### Young's modulus of crystals of space group Pm-3m and selection of a candidate

A crystal with a Young's modulus of 122.1 GPa, within a tolerance of 20.0 GPa, is sought among 11 crystals of space group Pm-3m. Calculations are performed one crystal at a time, with PBEsol in VASP. The mean nearest-neighbour distance of each candidate is known from earlier calculations and is listed below.

```
candidate  mean nearest-neighbour distance (Å)
Zn3SnTe4                                 2.916
Na4H3F                                   2.369
ScAl3N4                                  2.094
Cs3RbH4                                  3.098
V4CN3                                    2.043
Ba3PbF8                                  2.599
VO                                       1.939
YTi3N4                                   2.194
Rb3KH4                                   2.928
Sc3BBi                                   2.507
Ba3MgO4                                  2.655
```

Among crystals of space group Pm-3m, a larger mean nearest-neighbour distance has mostly been found together with a lower Young's modulus in earlier results, and the search is guided accordingly.

The search begins with YTi3N4, giving 416.1 GPa. To bring the value down, the search moved to a larger mean nearest-neighbour distance: Ba3MgO4, with 2.655 Å, gave 108.8 GPa. The result lies within the tolerance, and the crystal is taken as the one that was looked for.